We now seek, among 10 crystals of four elements, a crystal with a bulk modulus of 37 GPa, allowing 6 GPa. The bulk modulus is obtained with PBE in the unnamed plane-wave code for one candidate after another. We begin from the volume per atom of the candidates, available from earlier calculations and listed below.

| candidate | volume per atom (Å³) |
|---|---|
| KLaSn2O6 (P4/mmm) | 13.8 |
| BaSnSO2 (P4/mmm) | 18.5 |
| La2YAl3O9 (P-3m1) | 10.8 |
| CsBa2AsBr2 (P-6m2) | 42.1 |
| La2YAl3O9 (P4/mmm) | 10.8 |
| Al6Sb2As3P (P3m1) | 19.9 |
| Ba2ZrPbO6 (P4/mmm) | 15.7 |
| Ti2NbRu4W (Pmmm) | 15.0 |
| MgZnCdTe3 (P3m1) | 33.4 |
| KTa2AgO6 (P4/mmm) | 12.9 |

Within crystals of four elements, earlier results show a larger volume per atom mostly paired with a lower bulk modulus, and this is what guides the choice here.

For Ti2NbRu4W, the first candidate, the calculation gives a bulk modulus of 240 GPa. To bring the value down, we move to a larger volume per atom and take CsBa2AsBr2, at 42.1 Å³. The calculation gives 20 GPa. The value falls short, so we pick MgZnCdTe3, whose volume per atom is smaller at 33.4 Å³. It yields 37 GPa. Its result lies within the tolerance of the target, so this is the crystal sought, found after three runs.